One by one, 11 crystals of three elements are calculated with PBE in VASP 6.6.1, with the goal of finding a formation energy of -0.80 eV/atom within 0.09 eV/atom.

Earlier calculations give the mean nearest-neighbour distance of each candidate, as listed in the following table.

```
candidate,mean nearest-neighbour distance (Å)
Nb2SiC (R-3m),2.331
Ni3PtSi4 (Pmc2_1),2.319
Ge2SnPb2 (R3m),2.745
Hf3BC2 (I4/mmm),2.303
ScAuO2 (R-3m),2.079
TiBrCl (P4/nmm),2.791
In3Pt2Sn (R3m),2.802
KNi2S2 (I4/mmm),2.474
CaZrO3 (I4/mcm),2.171
Mn4Ni5Pt (P4/mmm),2.503
Al6CuRu2 (C2/m),2.603
```

For crystals of three elements, earlier results indicate that the formation energy is mostly higher where the mean nearest-neighbour distance is larger. This relation helps in choosing which candidate to try.

A first calculation on KNi2S2 yields -0.61 eV/atom.

Since the value is too high, we move to a crystal with a smaller mean nearest-neighbour distance, namely Ni3PtSi4 at 2.319 Å. Its result is -0.54 eV/atom.

Against the guiding tendency, Ni3PtSi4 ends up further from the target, a reminder that the mean nearest-neighbour distance is not all that counts. We carry on. Since the value is too high, we move to a crystal with a smaller mean nearest-neighbour distance, namely Hf3BC2 at 2.303 Å. Its result is -0.80 eV/atom.

That crystal meets the target within the tolerance, so the search concludes here, having taken three runs.